Finding the pressure that gives BP (wurtzite) a target band gap

At which pressure does the band gap of BP (wurtzite) reach 0.76 eV, within 0.01 eV? Calculations with WC in FLEUR answer this. The structures used here had first been relaxed with PBEsol. Calculations are available only at the following settings: 0, 2, 4 and 8 GPa.

We start at 0 GPa and obtain 0.86 eV.
Starting at an extreme setting gave a value above the target. The remaining candidates therefore all lie on one side, and 4 GPa is tried next. The result is 0.76 eV.
With this value inside the tolerance, no further runs are needed.